The task is to find a pressure for TiNbSiGe (Pmmm). At that pressure, the lattice parameter a should be 3.570 Å, within 0.004 Å. Calculations with PET-MAD-S 1.6 in UPET 0.3.1 answer this. The settings at which a calculation may be performed are restricted to 0, 2.5, 5 and 10 GPa.

The first result is 3.614 Å. It comes from the run at 0 GPa.
So far the result was too high. It is known that pressure usually shortens the lattice parameters. That pointed to 5 GPa as the next setting. The run gave 3.571 Å.
This result is within the tolerance. In total the search used two runs.